Our aim was to locate the biaxial strain in the (001) plane at which SrTiO3 (cubic perovskite) has a minimum direct gap of 2.209 eV, allowing a deviation of 0.009 eV, and we did this through a series of PBE calculations in PySCF. The structures used here were relaxed beforehand with PBEsol. The calculations could only be carried out at 0, +1.5, +3 and +4.5 %, so the answer has to be read from these settings.

At +4.5 %, the first calculation returned 2.026 eV. After the first run, made at an extreme of the range, came out too low, the direction of the search was fixed, and the following run at +3 % produced 2.085 eV. The last two runs, joined by a straight line, point to about −0.2 %. At 0 %, the nearest setting we could use, the calculation gave 2.210 eV. That is close enough to the target of 2.209 eV, and no further runs were needed.